## Finding which of the crystals that contain oxygen reach a wanted effective electron mass

An effective electron mass of 0.223 mₑ, within 0.010 mₑ, is the target. The 13 candidates are crystals that contain oxygen, and each is calculated individually with MS2 in VASP 6.6.1.

Earlier calculations give the band gap of every candidate. These values are collected in the table below.

| candidate | band gap (eV) |
|---|---|
| Ga2O3 (R-3c) | 3.0 |
| NbPb2BiO6 (Pmm2) | 1.5 |
| MgZn2O3 (I4/mmm) | 1.6 |
| SrCaZr2O6 (I-42m) | 4.1 |
| Y2O3 (R-3c) | 4.7 |
| InGaZnO4 (R3m) | 1.3 |
| KAs4BrO6 (P6/mmm) | 3.3 |
| BaSrHf2O6 (P4/mmm) | 3.9 |
| K2GaBO4 (F-43m) | 4.0 |
| SrBi2O6 (P-31m) | 1.6 |
| BaZrO3 (cubic perovskite) | 3.5 |
| Li2TaAsO6 (P4/m) | 1.2 |
| HfGeO4 (Cmmm) | 1.9 |

Among crystals that contain oxygen, a larger band gap mostly goes with a larger effective electron mass, as earlier results show. The search uses this to choose the next candidate. K2GaBO4 is calculated first. The result is 0.431 mₑ. Since the result lies above the target, a crystal with a smaller band gap is taken next: Ga2O3, at 3.0 eV, which gives 0.225 mₑ. The target was 0.223 mₑ, and this result lies within the tolerance. This crystal is therefore the one that was sought.